### Which biaxial strain in the (001) plane gives Hf2Sn2SeS7 (Cm) the wanted strain normal to the plane

The target is a strain normal to the plane of 1.2 % for Hf2Sn2SeS7 (Cm), with a tolerance of 0.1 %. The setting varied is biaxial strain in the (001) plane. Each run is a SevenNet-0 calculation in SevenNet 0.13.0. No setting other than -2, -1, +1 and +2 % is open for a run.

Starting at -1 % gives a value of 0.6 %. The value so far is too low. It is known that a crystal that is stretched in a plane usually gets thinner across it. The next setting is therefore -2 %. It gives 1.2 %. This is within the tolerance of the target. The search ends.